### Screening crystals of space group Cmmm for a target density

The task is to find, among 11 crystals of space group Cmmm, a crystal whose density is 4.27 g/cm³ within 0.10 g/cm³. We use PBE in VASP and calculate one candidate after the other. The following table gives the known mean atomic mass for each candidate.

\begin{tabular}{lr}
\hline
candidate & mean atomic mass (u) \\
\hline
PtSi3Ge2 & 70.77 \\
W3Cl & 146.74 \\
HoAuF4 & 72.98 \\
RuSi4 & 42.68 \\
NbSiO4 & 30.83 \\
NbVTe4 & 109.04 \\
SbP5 & 46.10 \\
GeF5 & 27.94 \\
Mg2H3 & 10.33 \\
ZrIn2S2 & 77.00 \\
HoGeF4 & 52.26 \\
\hline
\end{tabular}

Earlier results for crystals of space group Cmmm show that those with a higher mean atomic mass mostly have a higher density. We use this to guide the choice.

We start with NbSiO4. Its density is 5.18 g/cm³. Too high. Next is GeF5, whose mean atomic mass is lower, at 27.94 u. Its result is 4.24 g/cm³. The result is within the tolerance, and this crystal is the one the search was after.